Target: a minimum direct gap of 3.17 eV for Sr2TiSnO6 (P4/mmm), within 0.01 eV. I vary the pressure and calculate with PBE, using GPAW 26.7.0. All structures had been relaxed with PBEsol first. My choice is limited to 0, 3, 6 and 9 GPa.

Starting point 0 GPa. Result: 3.10 eV.

I started at one end of the available settings and the value was too low. Every remaining setting lies on one side. With 6 GPa the value is 3.22 eV.

Drawing a straight line through the last two results, I expect the target at about 3.5 GPa. At 3 GPa, the nearest setting, the result is 3.16 eV.

That is within the tolerance, so I stop here.